This search finds the pressure that brings the mean nearest-neighbour distance of HgSiO3 (C2/m) to 1.8377 Å, with a tolerance of 0.0006 Å. All runs were done with MACE-MPA-0 in MACE. For this question, the choice is limited to 0, 2, 4 and 6 GPa, since those are the only settings at which runs are possible.

Starting at 6 GPa, we obtain 1.8357 Å. The current value is too low, and pressure usually brings the atoms closer together. This points to 2 GPa as the next setting. The run gives 1.8406 Å. A straight line through the last two runs reaches the target at about 4.4 GPa. The nearest available setting is 4 GPa, which gives 1.8374 Å. This falls inside the tolerance, so no further runs are needed. In total the search took three runs.